**Tuning the density of Se (R-3m) by pressure**

The question addressed here is what pressure gives Se (R-3m) a density of 5.667 g/cm³, allowing a deviation of 0.050 g/cm³. It is answered by calculations with r2SCAN+D3(BJ) in GPAW 26.7.0. The available settings are limited to 0, 2, 4 and 8 GPa.

Starting at 8 GPa, the calculation returns 6.133 g/cm³. So far the value is too high. It is known that pressure raises the density. The search therefore continues with 2 GPa, and the result is 5.406 g/cm³. A straight line through the last two runs reaches the target at about 4.2 GPa. The nearest available setting, 4 GPa, gives 5.655 g/cm³. As this lies within the tolerance around the target value, 5.667 g/cm³, the search stops here after three runs.